**Searching crystals of space group Pmma for a given mean nearest-neighbour distance**

The workflow calculates the mean nearest-neighbour distance of 8 crystals of space group Pmma, one at a time. It stops when a result lies within 0.0300 Å of 2.4197 Å. The calculations use rev-vdW-DF2 in Quantum ESPRESSO 7.5. Each candidate's mean atomic mass is available before the search starts. The values are as follows.

| candidate | mean atomic mass (u) |
|---|---|
| BSbN2 | 40.1 |
| WMoSe4 | 99.3 |
| WMoTe4 | 131.7 |
| ZnSnO2 | 54.0 |
| NbWS4 | 67.5 |
| InAlN2 | 42.5 |
| WMoS4 | 68.0 |
| ZnGeO2 | 42.5 |

The choice of candidates is guided by earlier results for crystals of space group Pmma. In these, the mean nearest-neighbour distance is mostly larger when the mean atomic mass is higher.

The first calculation is for InAlN2. The mean nearest-neighbour distance is 1.8691 Å.

This result is too low. The next candidate therefore has a higher mean atomic mass. It is WMoSe4, with a mean atomic mass of 99.3 u. Its result is 2.5394 Å.

Since the value is too high, the next crystal needs a lower mean atomic mass. WMoS4 has a mean atomic mass of 68.0 u. Its calculated value is 2.4117 Å.

Its result matches the target of 2.4197 Å within the tolerance. This crystal is the one sought.